ZnNi2Ge (Heusler): pressure required for a given maximum zone-centre phonon frequency without LO shift

The aim was to find the pressure at which the maximum zone-centre phonon frequency without LO shift of ZnNi2Ge (Heusler) reached 236.9 cm⁻¹, within 0.8 cm⁻¹. This was determined by calculations with PBEsol in the unnamed code. At no setting other than 0, 1.5, 3 and 6 GPa was a run possible.

A first calculation at 0 GPa yielded 220.2 cm⁻¹. The first run, at an extreme setting, had fallen short of the target. With only one direction open, 3 GPa came next. Its result was 228.6 cm⁻¹. A straight line through the last two runs reached the target at about 6.0 GPa. The nearest available setting, 6 GPa, gave 236.5 cm⁻¹. This lay within the tolerance, and no further settings were tried.